**Tuning the density of LaInPd2 (P6_3/mmc) by pressure**

To find the pressure that gives LaInPd2 (P6_3/mmc) a density of 9.32 g/cm³ (within 0.03 g/cm³), we ran a series of PBEsol calculations in CP2K. Only the settings 0, 2, 4 and 8 GPa can be used here, so any value in between has to be judged from these runs.

Run 1 is at 0 GPa and yields 8.96 g/cm³. At this point the result is too low. It is known that pressure raises the density. Following that, the next run uses 2 GPa, and the value there is 9.14 g/cm³. A straight line through the last two runs reaches the target at about 4.0 GPa. The nearest available setting is 4 GPa, which gives 9.30 g/cm³. That meets the target within the tolerance, which ends the search after three runs.